## Matching a wanted band gap within crystals of four elements

Which of 11 crystals of four elements has a band gap of 3.3 eV, within 0.1 eV? We calculate the band gap for one candidate at a time with HSE06 in VASP.

From earlier calculations, the formation energy of every candidate is already known:

```
candidate,structure,formation energy (eV/atom)
Cs3RbPb4Br12,Im-3m,-1.437
MgCu2GeSe4,I-4,-0.625
La2MgTiO6,R-3,-3.453
Rb2Li2Br2O,I4/mmm,-1.573
CdAg2SnTe4,I-42m,-0.323
Y3Si5N9O,Pbcm,-1.717
ScInAg2S4,I-4,-0.908
Sc2AlInN4,P4mm,-1.220
AlGaTeS2,Imm2,-0.838
BaSrSnO4,Cmc2_1,-2.451
Mg5TeSe2S2,Cm,-1.334
```

Earlier results for crystals of four elements show that those with a higher formation energy mostly have a smaller band gap. This guides the choice of the next candidate. The search begins with Sc2AlInN4. Its band gap comes out at 1.3 eV. Since the value is too low, the next choice is BaSrSnO4, with a lower formation energy of -2.451 eV/atom. The calculation returns 4.4 eV. From a straight line through the two latest points, the target lies at a formation energy of about -2.014 eV/atom. Among the rest, Y3Si5N9O with -1.717 eV/atom is closest. It returns 3.9 eV. This is too high, so the next candidate has a higher formation energy: Cs3RbPb4Br12, at -1.437 eV/atom. It gives 2.3 eV. Joining the last two results by a straight line gives a formation energy of roughly -1.612 eV/atom. We take Rb2Li2Br2O (-1.573 eV/atom), the nearest candidate left, and obtain 3.3 eV. That identifies the crystal in question, which ends the search after five runs.